Search for the share of Ta replaced by Nb that brings the lattice parameter c of TaGe2 (P6_222) to 6.753 Å, within 0.001 Å. The values are calculated with PBEsol in GPAW 26.7.0. Only the following settings are available: 0, 33.3, 66.7 and 100 %.

The first run is at 0 %. It gives 6.739 Å.

The first run used a setting at one end of the range. Its result was too low. Only settings on one side remain. The next run uses 33.3 % and gives 6.743 Å.

Go further in the same direction. At 66.7 %, the result is 6.748 Å.

The step was in the right direction. It was too small. At 100 % the value is 6.753 Å.

That meets the tolerance, and the search stops after four runs.